**Selecting from crystals that contain tin by Debye temperature**

This search identifies, among 15 crystals that contain tin, a crystal whose Debye temperature equals 359 K within 10 K, calculating one candidate at a time (PBEsol, the unnamed code). Already known for all candidates is the mean atomic mass, shown below.

```
candidate      structure  mean atomic mass (u)
Si3Ge4Sn           P-43m                  61.7
SnPb6S7             R-3m                 113.3
InCu2Sn            P-6m2                  90.2
InAuSn2           P4/mmm                 137.3
Lu5Sn3          P6_3/mcm                 153.9
HfZn2SnO6             R3                  52.4
SnO2            I4_1/amd                  50.2
Si6SnC                Pm                  37.4
Sn2TeS3             R-3m                  76.9
ScAuSn      half-Heusler                 120.2
Si2Ge3Sn            P3m1                  65.5
Cs2SnF6            Fm-3m                  55.4
GeSn2C             P-4m2                  80.5
Mg2SnSe3            Immm                  67.4
Mg3ZnSn2O8          R-3m                  36.0
```

Earlier results show that crystals that contain tin with a higher mean atomic mass mostly have a lower Debye temperature. The selection follows this trend.

For SnO2, the first candidate, the Debye temperature is 402 K. The value is too high. Si3Ge4Sn, with a higher mean atomic mass (61.7 u), gives 380 K. From a straight line through the last two points, the target lies at a mean atomic mass near 72.7 u. We calculate Sn2TeS3 (76.9 u) and obtain 223 K. Linear estimation suggests a mean atomic mass of about 63.7 u. Among those left, Si2Ge3Sn (65.5 u) is closest, with a result of 352 K. This crystal fulfils the requirement, and the search is complete after four runs.